At what share of P replaced by As does AlGa2P3 (Cc) reach a band gap of 1.434 eV, within 0.020 eV? I addressed this with a series of PBEsol calculations in Quantum ESPRESSO 7.5. Calculations can be carried out only at the following settings: 0, 16.7, 50, 83.3 and 100 %.

My first run used 0 % and gave a value of 1.484 eV. Starting from an extreme setting gave a value that was too high. With every remaining setting on one side, 16.7 % was tried next, and the result was 1.429 eV. With this value inside the tolerance, I stopped the search after two runs in total. Interpolating between the runs, exactly 1.434 eV would be reached at about 15.2 %.